Which of 11 crystals of space group P4/nmm has a density of 3.7 g/cm³, within 0.3 g/cm³, is settled here by calculating the candidates one after another with r2SCAN in VASP.

Each candidate's mean atomic mass is known in advance, as the following table shows.

```json
[
  {"candidate": "CsZnBi", "mean atomic mass (u)": 135.76},
  {"candidate": "PdMoGe", "mean atomic mass (u)": 91.67},
  {"candidate": "RbZnBi", "mean atomic mass (u)": 119.94},
  {"candidate": "Ca2FeClO3", "mean atomic mass (u)": 31.35},
  {"candidate": "SnPbTe2", "mean atomic mass (u)": 145.28},
  {"candidate": "ZrS", "mean atomic mass (u)": 61.64},
  {"candidate": "KZnBi", "mean atomic mass (u)": 104.49},
  {"candidate": "ZrHfN2", "mean atomic mass (u)": 74.43},
  {"candidate": "CaFeSbF", "mean atomic mass (u)": 59.17},
  {"candidate": "NiRu2", "mean atomic mass (u)": 86.94},
  {"candidate": "TiAl", "mean atomic mass (u)": 37.42}
]
```

Earlier results for crystals of space group P4/nmm show that those with a higher mean atomic mass mostly have a higher density. This guides the choice among the candidates.

The first candidate is KZnBi, with a density of 5.7 g/cm³. To bring the value down, the next candidate is ZrHfN2, whose mean atomic mass is lower at 74.43 u. The result is 10.5 g/cm³. With ZrHfN2, the result departs from the target rather than approaching it, so mean atomic mass does not account for everything. The search proceeds. With the value too high, Ca2FeClO3 follows, having a lower mean atomic mass of 31.35 u. It gives 3.6 g/cm³. Here the tolerance is met, and this crystal is the one that was looked for.